Which of 8 films with (10-10) faces has a surface energy of 0.4 J/m², within a tolerance of 0.1 J/m²? To answer this, the surface energy of individual candidates is calculated in turn with PBEsol in VASP 6.6.1.

For each candidate, the mean nearest-neighbour distance has been determined in previous calculations, as summarised in the table below.

| candidate | crystal structure | film | mean nearest-neighbour distance (Å) |
|---|---|---|---|
| CuBi(10-10) | NiAs type | 15.0 Å | 2.6352 |
| TaNb2C3(10-10) | P-3m1 | 10.9 Å | 2.1157 |
| ZrV2N3(10-10) | P-3m1 | 7.8 Å | 1.9661 |
| Sc2GaN3(10-10) | P-3m1 | 10.8 Å | 2.0482 |
| Sc2AlGa3N6(10-10) | P31m | 9.9 Å | 1.9199 |
| Ca3Ag3AsP2(10-10) | P-62m | 12.1 Å | 2.6827 |
| Pb5Sb(10-10) | R32 | 5.2 Å | 3.1673 |
| ZnSe(10-10) | wurtzite | 13.8 Å | 2.4040 |

In selecting candidates, use is made of the observation, based on earlier results for films with (10-10) faces, that a larger mean nearest-neighbour distance is mostly associated with a lower surface energy.

For ZrV2N3(10-10), the first crystal considered, the surface energy comes out as 2.1 J/m². The result is above the target, which points to a crystal with a larger mean nearest-neighbour distance. For CuBi(10-10), with a mean nearest-neighbour distance of 2.6352 Å, the value obtained is 0.6 J/m². Linear estimation from the two latest results indicates a mean nearest-neighbour distance of about 2.7244 Å. Of those remaining, Ca3Ag3AsP2(10-10) (2.6827 Å) is the nearest, and it gives 1.1 J/m². The value obtained for Ca3Ag3AsP2(10-10) moved in the wrong direction, indicating that the mean nearest-neighbour distance is not all that governs the result. To lower the result, a candidate with a larger mean nearest-neighbour distance is selected, namely Pb5Sb(10-10) (3.1673 Å). It yields 0.4 J/m². This crystal is therefore the one that was sought, and the search ends after four runs.